# Exercise: screening crystals of three elements for a target Debye temperature

There are 11 candidates, all of them crystals of three elements. We want one with a Debye temperature of 206.16 K, accurate to 20.00 K. The calculations use MACE-MPA-0+D3(BJ), run in MACE 0.3.16. For each candidate, the mean nearest-neighbour distance is known from earlier work. We list them here.

| candidate | structure | mean nearest-neighbour distance (Å) |
|---|---|---|
| In2SeS | Pmn2_1 | 2.60 |
| Zn4Te3Se | Pm | 2.55 |
| GaB3N4 | P-43m | 1.64 |
| SrCa2O3 | Immm | 2.33 |
| MgZn4O5 | C2/m | 2.13 |
| La2SeO6 | C2/c | 1.99 |
| GaAlN2 | P3m1 | 1.91 |
| Al4AsN3 | P-43m | 1.99 |
| Si2PbN4 | Imma | 1.89 |
| ScGa3O6 | R32 | 1.95 |
| LuGaO3 | R3c | 1.99 |

Among crystals of three elements, a larger mean nearest-neighbour distance mostly goes with a lower Debye temperature. This is known from earlier results. It helps us choose the next candidate. A first calculation for ScGa3O6 yields a Debye temperature of 574.63 K. That value is too high. A larger mean nearest-neighbour distance should help, so we try Zn4Te3Se (2.55 Å). The result is 213.40 K. This lies within the tolerance. The search therefore stops at this crystal.